At which pressure does the Debye temperature of Mo (bcc) come to 411 K, to within 1 K? Calculations with PET-OMAD-S in UPET 0.3.1 are used to find out. Runs are limited to 0, 2.5, 5 and 7.5 GPa.

A first calculation at 0 GPa yields 401 K.

Starting from an end setting gave a result that is too low. The search therefore proceeds in the one direction left open, to 5 GPa, where the result is 411 K.

The result is within the tolerance, so no further runs are needed. Total: two runs.